At which biaxial strain in the (001) plane does the density of Sr4V3O10 (I4/mmm) reach 5.289 g/cm³, within 0.006 g/cm³? We answer this with PBE calculations in VASP 6.6.1. Calculations can be done at -1, -0.5, 0, +0.5 and +1 % only.

At 0 %, the first run gives 5.264 g/cm³.

So far the value is too low. We know that stretching a crystal usually lowers its density. The search therefore moves to -0.5 % and obtains 5.293 g/cm³.

This is within the tolerance, so the search ends.